Finding a given effective electron mass among crystals that contain potassium

The target is an effective electron mass of 0.36 mₑ, within 0.02 mₑ. The candidates are 13 crystals that contain potassium. They are calculated one after the other with LDA in CP2K 2026.2. These calculations start from structures already relaxed with r2SCAN. Earlier calculations give the band gap for each candidate. The values are listed below.

```json
[
  {"candidate": "K2SnCl6", "structure": "P4/mnc", "band gap (eV)": 2.43},
  {"candidate": "KLaSn2O6", "structure": "P4/mmm", "band gap (eV)": 1.09},
  {"candidate": "K2SnF6", "structure": "Fm-3m", "band gap (eV)": 5.29},
  {"candidate": "CsKCl2", "structure": "Cmcm", "band gap (eV)": 4.18},
  {"candidate": "K4Na4ICl3O2", "structure": "Amm2", "band gap (eV)": 1.05},
  {"candidate": "K2SnCl6", "structure": "Fm-3m", "band gap (eV)": 2.13},
  {"candidate": "CsK2NaCl4", "structure": "Amm2", "band gap (eV)": 3.43},
  {"candidate": "K2ZrO3", "structure": "Pnma", "band gap (eV)": 3.63},
  {"candidate": "KLaTiO4", "structure": "P4/nmm", "band gap (eV)": 2.34},
  {"candidate": "K2Na2H4SeS3", "structure": "Cm", "band gap (eV)": 2.50},
  {"candidate": "K2GeSnCl6", "structure": "Pm", "band gap (eV)": 3.01},
  {"candidate": "KCdCO3F", "structure": "P-6m2", "band gap (eV)": 1.61},
  {"candidate": "KZnCO3F", "structure": "P-6m2", "band gap (eV)": 1.14}
]
```

The choice is guided by earlier results. For crystals that contain potassium, a larger band gap mostly means a larger effective electron mass.

First comes KLaTiO4. The calculated effective electron mass is 0.78 mₑ. Above target. We move to a smaller band gap and calculate K4Na4ICl3O2, at 1.05 eV. This gives 0.37 mₑ. The result matches the target within the tolerance. The search ends with this crystal after two runs.